## Which of the crystals that contain potassium has the minimum direct gap we want

Here we have 12 crystals that contain potassium, and we want the one whose minimum direct gap is 2.86 eV, give or take 0.10 eV. The minimum direct gap of each candidate gets calculated with r2SCAN in VASP, one after the other.

Already known for each candidate is its mean atomic mass, shown below.

```
candidate                  mean atomic mass (u)
KLiSn4I10 (I422)                            112
K2SnI6 (P4/mnc)                             106
KYS2 (R-3m)                                  48
KGe2BiO6 (I-42m)                             49
KGe2Br5 (I4/mcm)                             73
KTaO3 (Cmmm)                                 54
Cs2K3CuTeO2 (P-4m2)                          67
KSnAs (P6_3mc)                               78
K3TaNb2O9 (Amm2)                             42
KPbCl3 (cubic perovskite)                    71
KLaHf2O6 (P4/mmm)                            63
KTl2AsO4 (I-42m)                             73
```

Earlier results for crystals that contain potassium show that those with a higher mean atomic mass mostly have a smaller minimum direct gap, so we use that to choose. The first candidate is K2SnI6, and it gives 0.94 eV. This undershoots. The search turns to Cs2K3CuTeO2, whose mean atomic mass is lower at 67 u. The result is 1.13 eV. The result lies below the target. The next candidate therefore has a lower mean atomic mass, namely K3TaNb2O9 at 42 u, and gives 2.82 eV. So the search is over, since this crystal is the one being looked for.